## Crystals that contain gallium: screening by formation energy

Search among 12 crystals that contain gallium for a formation energy of −0.34 eV/atom, tolerance 0.01 eV/atom. Each candidate run separately with PET-OMat-S in UPET 0.3.1.

Known from earlier runs: the mean nearest-neighbour distance of each candidate. See the table.

\begin{tabular}{lr}
\hline
candidate & mean nearest-neighbour distance (Å) \\
\hline
Al4GaBAs6 (Cm) & 2.3502 \\
Al3GaIn2As6 (P3m1) & 2.5153 \\
AlGaAu (R-3m) & 2.6212 \\
Al6GaBP8 (P1) & 2.2549 \\
V3Ga (Pm-3n) & 2.4639 \\
Ga3In4Sb6As (R3m) & 2.7219 \\
Ti2GaMo (P4/mmm) & 2.7327 \\
Ga2FePt4Re (R-3m) & 2.6092 \\
ScAl2GaInN5 (Cm) & 1.9596 \\
Al5GaP6 (C2/m) & 2.5250 \\
Al5GaAs3N3 (P3m1) & 2.0966 \\
Ga5In2Sb5P2 (Cm) & 2.5753 \\
\hline
\end{tabular}

Among crystals that contain gallium, earlier results link a larger mean nearest-neighbour distance to a higher formation energy in most cases. The choice follows this.

Run 1 is Ga3In4Sb6As. Its formation energy comes out at −0.13 eV/atom. The value is too high. With a smaller mean nearest-neighbour distance of 2.5153 Å, Al3GaIn2As6 is next and gives −0.34 eV/atom. This is the one. We stop here.